Using PET-OMat-S in UPET, we look for the biaxial strain in the (001) plane that brings the mean nearest-neighbour distance of TiSi2 (Cmcm) to 2.507 Å, within 0.001 Å. We're limited here, because the only settings available for a run are -0.75, 0, +0.75 and +1.5 %.

The first run is at +1.5 %, and it comes out at 2.510 Å. The value so far is too high, and since stretching a crystal usually moves its atoms apart, the next setting to try is 0 %, which gives 2.503 Å. A straight line through the last two runs reaches the target at about +0.86 %. The nearest setting we can use is +0.75 %, and it gives 2.506 Å. That result is within the tolerance, and the search ends.